Biaxial strain in the (001) plane and the mean nearest-neighbour distance of ZrHf3Se2S6 (Pm)

Calculations with PBE+D3(BJ), performed in GPAW, are used to determine the biaxial strain in the (001) plane at which ZrHf3Se2S6 (Pm) attains a mean nearest-neighbour distance of 2.60 Å, within 0.01 Å. Runs are restricted to the settings 0, +1.5, +3 and +4.5 %.

The initial run is made at 0 % and gives 2.56 Å. At this stage the result was too low. It is known that stretching a crystal usually moves its atoms apart. Accordingly, the search moved to +1.5 %, where the calculated value was 2.57 Å. The last step went the right way but not far enough, so the next run is made further on, at +3 %. It gives 2.58 Å. Since the last step moved toward the target without reaching it, the setting is taken further, to +4.5 %, giving 2.60 Å. This satisfies the tolerance. In total the search comprised four runs.

The runs described above are listed in the following table in the order in which they were carried out.

| strain (%) | mean nearest-neighbour distance (Å) |
|---|---|
| 0 | 2.56 |
| 1.5 | 2.57 |
| 3 | 2.58 |
| 4.5 | 2.60 |